The task for W (bcc) is to find the biaxial strain in the (001) plane that brings its product of resistivity and mean free path to 7.397 ×10⁻¹⁶ Ω m², within 0.050 ×10⁻¹⁶ Ω m², using LDA calculations in Elk. For the structures, a prior PBEsol relaxation was used. Only -3, -2, -1 and 0 % are available as settings for the runs.

First run at 0 %: 7.660 ×10⁻¹⁶ Ω m². With the starting run at the edge of the range and its value too high, all remaining candidates lie on one side. Result for −2 %: 7.066 ×10⁻¹⁶ Ω m². Drawing a straight line through the two latest results puts the target at about −0.9 %, so −1 % is used as the nearest available setting. Result: 7.404 ×10⁻¹⁶ Ω m². This meets the tolerance. Search finished.